# CdPbO2 (P4mm): pressure for a specified mean nearest-neighbour distance

The pressure that brings the mean nearest-neighbour distance of CdPbO2 (P4mm) to 2.2581 Å ± 0.0005 Å is sought, using rev-vdW-DF2 in VASP. Calculations can be set up at 0, 1.5, 3, 4.5 and 6 GPa and at no other settings.

A first calculation at 3 GPa yields 2.2607 Å.

Pressure usually brings the atoms closer together. As the value is too high, 4.5 GPa is the next setting to try. It gives 2.2582 Å.

That meets the target within the tolerance. The search stops here after two runs.